Target: a transverse strain of −0.5 % ± 0.1 % for Rb3Bi (Fm-3m), by adjusting the strain along [110] under uniaxial stress. Calculations: r2SCAN, VASP. Runs are restricted to -1.6, -0.8, +0.8 and +1.6 %, and no other settings can be requested.

At −1.6 %, the calculation gives 0.5 %. A crystal that is stretched in one direction usually shrinks across it. With the value so far too high, the search continues at −0.8 %, which yields 0.2 %.

From a linear estimate the target lies at about +1.07 %. Running at the nearest setting, +0.8 %, yields −0.2 %. A straight line through the two latest runs hits the target near +2.00 %, so the next run is at +1.6 %. It gives −0.5 %. That is close enough to the target of −0.5 %, and no further runs are needed.